At what biaxial strain in the (001) plane does the mean nearest-neighbour distance of PbBr2 (rutile) come to 3.028 Å, within 0.001 Å? Calculations with MACE-MPA-0+D3(BJ) in MACE answer this. The available settings are limited to -1, -0.5, 0, +0.5 and +1 %.

The first calculation is done at 0 %. It comes out at 3.015 Å. Our current value is too low, and stretching a crystal usually moves its atoms apart. The search therefore moves to +1 %, which gives 3.028 Å. The result falls within the tolerance, so the search is finished after two runs.